# Search among crystals of space group P3m1 that contain tin for a set volume per atom

The search covers 16 crystals of space group P3m1 that contain tin, and ends when a candidate with a volume per atom of 22.030 Å³, within 0.600 Å³, is found. Each PBEsol calculation is done in VASP. The candidates are listed below with their mean atomic mass, which is already known.

| candidate | mean atomic mass (u) |
|---|---|
| MgZnSnO3 | 42.73 |
| GaAuPdSn | 122.96 |
| SrSnO3 | 50.87 |
| Co2Ni2GeSn | 71.10 |
| Cd5SnSe4S2 | 88.40 |
| InAu2Sn | 156.87 |
| SiSn | 73.40 |
| TaSnPbC | 129.72 |
| AuPd2Sn | 132.13 |
| Fe6SiGe2Sn3 | 72.05 |
| Cu3SnO4 | 46.67 |
| MgCdSnO3 | 50.57 |
| Si2Sn3C3 | 56.04 |
| CuAgAu4Sn6 | 139.30 |
| InAuPtSn | 156.40 |
| AuSnBi | 174.89 |

Earlier results for crystals of space group P3m1 that contain tin show that those with a higher mean atomic mass mostly have a larger volume per atom, which guides the choice of candidate.

Starting with TaSnPbC, the result is 21.145 Å³. Since this lies below the target, the next candidate is CuAgAu4Sn6, with a higher mean atomic mass of 139.30 u. It gives 21.758 Å³. This crystal is therefore the one that was looked for, and no further candidates need checking.